**Looking through crystals that contain potassium for the right formation energy**

Which of these 16 crystals that contain potassium has a formation energy of -2.810 eV/atom, within 0.100 eV/atom? We calculate the formation energy one candidate at a time with SevenNet-l3i5 in SevenNet.

Here is the volume per atom of every candidate, as found in earlier calculations.

\begin{tabular}{lrr}
\hline
candidate & structure & volume per atom (Å³) \\
\hline
KScTi2O6 & Pmm2 & 12.88 \\
Cs2Rb3KBr6 & Cmmm & 38.43 \\
KTlCl2 & P-3m1 & 34.03 \\
KLaHf2O6 & Fm-3m & 14.09 \\
K2Ba3Sr3 & R3m & 59.27 \\
KLaHf2O6 & I-42m & 13.83 \\
KCeIrO4 & I4mm & 14.01 \\
KLiBi2O6 & R32 & 14.22 \\
KTeSeO6 & Imma & 14.45 \\
KScZr2O6 & P4/mmm & 14.03 \\
KLaRu2Se6 & P4/mmm & 24.20 \\
K4CdP2 & R-3m & 36.63 \\
KS3Br & R3m & 33.42 \\
KLiTa2O6 & R3m & 12.92 \\
KO & P-62m & 18.91 \\
KBe2BO3F2 & R32 & 12.43 \\
\hline
\end{tabular}

Earlier results for crystals that contain potassium show that those with a larger volume per atom mostly have a higher formation energy. We use this to guide the choice.

The search opens with KS3Br. Its formation energy is -0.293 eV/atom. The value is too high, so we went for KBe2BO3F2, which has a smaller volume per atom of 12.43 Å³. It gives -2.871 eV/atom. This is the one we were looking for, found after two runs.